## Search for a target defect formation energy among hafnium vacancies

The aim is to find which of 10 hafnium vacancies has a defect formation energy of 17.30 eV, within 0.10 eV. The defect formation energy is calculated for one candidate at a time with PET-OMAD-S in UPET 0.3.1. The candidates and their outward shifts of the neighbours, taken from earlier calculations, are as follows.

```
candidate,crystal structure,defect,mean outward shift of neighbours (Å)
HfNbCN,R3m,"Hf vacancy, cell of 27 atoms",0.063
HfSiS,P4/nmm,"Hf vacancy, cell of 23 atoms",-0.006
HfNbAlC,P-3m1,"Hf vacancy, cell of 31 atoms",0.085
HfTaSi2,R-3m,"Hf vacancy, cell of 27 atoms",-0.407
ZrHfN2,P-6m2,"Hf vacancy, cell of 35 atoms",0.125
HfTiGa4,I-4m2,"Hf vacancy, cell of 23 atoms",-0.072
ZrHf4NbN6,P3m1,"Hf vacancy (site 4 of 4), cell of 35 atoms",0.102
Hf6Ta2TeSe14S,–,"Hf vacancy (site 4 of 4), sheet, cell of 23 atoms",-0.003
HfO2,P2_1/c,"Hf vacancy, cell of 23 atoms",0.201
HfTiSi4,F222,"Hf vacancy, cell of 35 atoms",-0.107
```

The choice was guided by a trend found in earlier results for hafnium vacancies: where the outward shift of the neighbours is larger, the defect formation energy is mostly higher as well.

The first calculation, for the Hf vacancy in HfTiSi4, yields a defect formation energy of 3.68 eV. To raise the result, a candidate with a larger outward shift of the neighbours is selected: the Hf vacancy in HfO2 (0.201 Å), giving 17.30 eV. Its value lies within the tolerance, and it is thus the crystal sought.